**Searching crystals of space group P3m1 that contain carbon for a given elastic constant C44**

This search looks for a crystal with an elastic constant C44 of 45.54 GPa, within 7.00 GPa, among 15 crystals of space group P3m1 that contain carbon. The elastic constant C44 is calculated with PET-MAD-S 1.6 in UPET, one candidate at a time. The table below gives the known formation energy of each candidate. The values are taken from earlier calculations.

| candidate | formation energy (eV/atom) |
|---|---|
| GePb2C | 0.9773 |
| Ta2VCN2 | −1.0478 |
| Zr2TaSi3C6 | −0.1639 |
| TiWC | −0.5757 |
| Si5SnC6 | −0.0580 |
| HfMoCN | −0.8665 |
| TaWSiC | −0.2654 |
| TiNbCN | −0.9140 |
| Si5Ge6C | 0.2418 |
| Ta3WC2 | −0.5556 |
| K2Sn2CS | 0.0309 |
| Ta3NbC2 | −0.6963 |
| Hf2VCN2 | −1.4836 |
| Ta2WCN2 | −0.8728 |
| Hf2TaSi3C6 | −0.2024 |

Among crystals of space group P3m1 that contain carbon, a higher formation energy mostly goes with a lower elastic constant C44. The search uses this to choose the next candidate. Candidate one is TaWSiC. It yields 188.43 GPa. Since the value is too high, the next crystal needs a higher formation energy. GePb2C has a formation energy of 0.9773 eV/atom. Its calculated value is 22.15 GPa. The value falls short of the target. A crystal with a lower formation energy is chosen next: Si5Ge6C, at 0.2418 eV/atom. It gives 45.98 GPa. This is the crystal the search was looking for. It was found after three runs.